Calculations with PBEsol+D3 in SIESTA 5.4.2, one candidate at a time, should find which of 16 crystals that contain aluminium has a minimum direct gap of 1.659 eV within 0.080 eV. The following table collects the volume per atom of the candidates, as earlier calculations give it.

<table>
<tr><th>candidate</th><th>structure</th><th>volume per atom (Å³)</th></tr>
<tr><td>AlGa3P4</td><td>P-4m2</td><td>20.23</td></tr>
<tr><td>AlGa4As4P</td><td>Cm</td><td>22.26</td></tr>
<tr><td>Al2InSb3</td><td>P3m1</td><td>30.85</td></tr>
<tr><td>GaAlP2</td><td>P3m1</td><td>20.35</td></tr>
<tr><td>Rb2KAlF6</td><td>Fm-3m</td><td>15.92</td></tr>
<tr><td>Al4Sb3As</td><td>I-42m</td><td>27.54</td></tr>
<tr><td>HgAl2Se4</td><td>I-4</td><td>24.94</td></tr>
<tr><td>Ga3AlN4</td><td>P3m1</td><td>11.12</td></tr>
<tr><td>AlGa2Sb3</td><td>P3m1</td><td>28.71</td></tr>
<tr><td>Al2InP3</td><td>P3m1</td><td>21.99</td></tr>
<tr><td>GaAlAs2</td><td>R3m</td><td>22.87</td></tr>
<tr><td>Al2InAs3</td><td>P3m1</td><td>24.57</td></tr>
<tr><td>AlTlAsP</td><td>R3m</td><td>24.74</td></tr>
<tr><td>Al4Se3S</td><td>R3m</td><td>23.73</td></tr>
<tr><td>Al5InSb6</td><td>P31m</td><td>29.97</td></tr>
<tr><td>Al2SbP</td><td>P3m1</td><td>24.55</td></tr>
</table>

To choose among the candidates, the search uses what earlier results show for crystals that contain aluminium, namely that a larger volume per atom mostly comes with a smaller minimum direct gap.

For Al5InSb6, the first candidate, the calculated minimum direct gap is 0.936 eV. Since the value is too low, we choose Al4Sb3As, with a smaller volume per atom of 27.54 Å³. The calculation gives 1.052 eV. Joining the last two results by a straight line, we expect the target at a volume per atom of about 14.82 Å³. Rb2KAlF6, at 15.92 Å³, lies nearest and gives 6.738 eV. The last two points, on a straight line, place the target near a volume per atom of 26.30 Å³. We choose HgAl2Se4, whose volume per atom of 24.94 Å³ comes closest, and obtain 1.648 eV. With this result, the search has found the crystal it needs.